The Young's modulus of crystals of space group Cm and the search for a specified value

This search examines 13 crystals of space group Cm for a Young's modulus of 46.6 GPa, with a tolerance of 10.0 GPa. Each candidate is calculated individually with PET-OMAD-S, using UPET.

For each candidate, the volume per atom is available from earlier calculations. The values are as follows.

| candidate | volume per atom (Å³) |
|---|---|
| Zr2Hf2CN3 | 11.8 |
| Al2In3SbN4 | 16.0 |
| CdPb4Te2Se3 | 29.0 |
| Cd4Te3S | 31.7 |
| Al2Ga3BP6 | 18.5 |
| Ba2AlGaSi2H2 | 20.2 |
| AlB4SbAs4 | 16.1 |
| Ga6Sb5P | 26.9 |
| CdHg2S3 | 25.1 |
| Zn5SeS4 | 19.8 |
| Si8SnC3 | 15.4 |
| Al3GaIn2N6 | 12.1 |
| W2MoSi5Ge | 13.6 |

Earlier results for crystals of space group Cm show that those with a larger volume per atom mostly have a lower Young's modulus. This guides the choice of candidates.

The search begins with W2MoSi5Ge, which gives 380.8 GPa.

The value is above the target. A larger volume per atom is therefore sought, and Cd4Te3S (31.7 Å³) is calculated next, giving 36.7 GPa.

The search among the crystals is therefore complete, with this crystal meeting the target of 46.6 GPa.